### Searching crystals of four elements for a given minimum direct gap

Which crystal, of 12 crystals of four elements, reaches a minimum direct gap of 3.55 eV, within 0.10 eV? Candidates are calculated singly with PBE in CP2K 2026.2.

From earlier calculations, the formation energy is known for every candidate:

```
candidate           formation energy (eV/atom)
La2SnPbS6 (I4/m)                       -1.0396
La2YGaO6 (R-3)                         -2.9764
Sr3ZnPtO6 (R-3c)                       -2.0070
ZrSi2GeO8 (Pm)                         -2.3604
AlAuSeS (Cc)                           -0.6126
Al2GaSbAs2 (I-4m2)                     -0.3248
Ge2Sn4Te5Se (P3m1)                     -0.2346
TaInPb2O6 (P4/mmm)                     -1.8095
Y3Sc2InN6 (P2/m)                       -1.4578
Li2HfWO6 (C2)                          -2.6224
Sr2YInTe5 (Cmc2_1)                     -1.3122
La2YAlO6 (P3m1)                        -2.9613
```

In earlier results for crystals of four elements, formation energy and minimum direct gap mostly move in opposite directions. A candidate with a higher formation energy is therefore expected to have a smaller minimum direct gap. Ge2Sn4Te5Se comes first. Its minimum direct gap is 0.40 eV. The result falls short of the target, so a crystal with a lower formation energy follows. Li2HfWO6, with -2.6224 eV/atom, gives 3.56 eV. The result lies within the tolerance, so this is the crystal being sought.